An effective hole mass of 2.0 mₑ, within 0.1 mₑ, is the target for a search among 11 crystals of space group C2/m. Each candidate is calculated in turn with PBEsol in VASP 6.6.1.

For each candidate, the minimum direct gap has been obtained in earlier calculations. The values are as follows.

```
candidate,minimum direct gap (eV)
Cu7AgO4,0.538
Sr2HfSnO6,4.181
ZrSi2GeO8,2.958
Sc2AlIn2N5,1.580
RbK5Cl6,5.042
Li2LaAlO4,3.070
Mg2Sb2O7,2.376
Sr2Sb2S3O2,1.081
Tl2TeO3,2.317
Be3CdF8,5.194
Y3Ga4N7,1.735
```

A trend is known from earlier results for crystals of space group C2/m: a larger minimum direct gap mostly goes with a larger effective hole mass. It is applied here to guide the choice.

Calculation of the first candidate, Li2LaAlO4, yields 1.3 mₑ. A larger minimum direct gap is sought because the last value is too low. The candidate Sr2HfSnO6 (4.181 eV) is taken and gives 2.0 mₑ. With 2.0 mₑ, Sr2HfSnO6 meets the target of 2.0 mₑ after two runs.